The goal is to find the biaxial strain in the (001) plane at which the density of FeNiPt2 (Cmmm) comes to 15.524 g/cm³, give or take 0.010 g/cm³. The tool for this is CHGNet 0.3.0, run in the chgnet package. The calculations could be run only at -1, 0, +1 and +2 %.

The first run, at +2 %, gives 15.332 g/cm³. The result is too low. Basic physics says that stretching a crystal usually lowers its density. This makes 0 % the sensible next setting. It returns 15.519 g/cm³. This meets the target closely enough, and the search ends.